At which thickness of a hydrogen-capped film with (11-20) faces does the ionisation energy of SiC (wurtzite) reach 5.174 eV, within 0.010 eV? This is determined by calculations with PBE in VASP 6.6.1. The crystal structures had been relaxed beforehand with PBEsol. No settings other than 6.2, 7.7, 9.2 and 10.8 Å can be run.

Starting at 9.2 Å, a value of 5.093 eV is found. Below target. To learn the direction, 6.2 Å is tried next: 5.298 eV. Since the target falls between the values at 6.2 Å and 9.2 Å, a run at 7.7 Å follows. Result: 5.170 eV. This falls within the tolerance, so no further settings were tried.